# Finding the biaxial strain in the (001) plane that gives B4PN3 (Cm) a target strain normal to the plane

For B4PN3 (Cm), the biaxial strain in the (001) plane is sought at which the strain normal to the plane comes to −0.7 % (within 0.1 %). Calculations with PBE in CP2K were used for this. Only a fixed set of settings can be used for the runs, namely -1.5, -0.75, +0.75 and +1.5 %.

The initial run was done at −1.5 % and yields 0.8 %. The value so far is too high. Since a crystal that is stretched in a plane usually gets thinner across it, the next run uses −0.75 %, which gives 0.4 %. A linear estimate from the last two runs puts the target at about +1.31 %. The closest setting available, +1.5 %, was used and gives −0.7 %. The result is close enough to the target of −0.7 %, and three runs were needed in total.